Target: a mean nearest-neighbour distance of 1.751 Å ± 0.002 Å for SiO2 (P4_2/mnm). Runs with PBE in VASP vary the thickness of a film with (100) faces until the target is met. Runs are possible only at 4.2, 6.4, 8.5 and 10.6 Å.

At 6.4 Å, the first result is 1.739 Å.
That is too low. One run does not show which way to go, so a second run follows at 10.6 Å. It gives 1.750 Å.
This meets the target of 1.751 Å within the tolerance, and the search stops.